Goal: find which of 9 crystals of three elements has an elastic constant C12 of 140 GPa, within 5 GPa. We calculate the elastic constant C12 one candidate at a time with PET-OMat-S in UPET.

Each candidate's volume per atom is known from previous calculations and listed below.

```
candidate         volume per atom (Å³)
Si2Sn3C3 (P3m1)                  17.67
Al4PN3 (R3m)                     12.62
TiNb2N3 (I4/mmm)                 10.63
Ta4NbC5 (R-3m)                   11.27
NbAlCo2 (P4/mmm)                 12.92
BaGa2B2 (I4/mmm)                 17.57
Mn2Fe3Co (P3m1)                  10.32
Lu3InN4 (P4/mmm)                 13.35
ReMoO6 (P4/mbm)                  13.73
```

Earlier work on crystals of three elements suggests a rule of thumb: where the volume per atom is larger, the elastic constant C12 is mostly lower. We follow it here. We started with BaGa2B2. Its elastic constant C12 comes out at 38 GPa. Too low, so we chose ReMoO6, with a smaller volume per atom of 13.73 Å³. It gives 137 GPa. ReMoO6 does it, with 137 GPa. That is two runs in total.